Here's the question. At what pressure does the lattice parameter c of CuAg4AuSn4 (Pm) reach 7.672 Å, within 0.006 Å? We answer it with PET-OMat-S calculations in UPET 0.3.1. The choices are 0, 1, 2 and 4 GPa. Those are the only settings we can run.

At 0 GPa, the result is 7.732 Å. That's our starting point. So far the value is too high. We know that pressure usually shortens the lattice parameters. So the next setting is 2 GPa. It gives 7.669 Å.

That is close enough to 7.672 Å. The search is done after two runs. Interpolated between the runs, the setting for exactly 7.672 Å is about 1.90 GPa.